The search covers 10 crystals with the spinel structure that contain oxygen and stops at one whose density is 6.0 g/cm³, within 0.1 g/cm³. Calculations use HSE06 in VASP, one candidate per run. Already known for every candidate is the mean atomic mass, listed here:

```
candidate,mean atomic mass (u)
CaIn2O4,48
In2CdO4,58
MgGa2O4,33
Ag2MoO4,54
Li2MoO4,25
Ag2WO4,66
MgAl2O4,20
MgIn2O4,45
K2MoO4,34
Au2MoO4,79
```

Among crystals with the spinel structure that contain oxygen, a higher mean atomic mass mostly goes with a higher density, according to earlier results. This guides the choice of candidates. Calculation of MgGa2O4 comes first and gives 5.2 g/cm³. The result lies below the target. Next is MgIn2O4, whose mean atomic mass of 45 u is higher, and the calculation gives 5.9 g/cm³. With this value inside the tolerance, the crystal is the one sought, and the workflow finishes after two runs.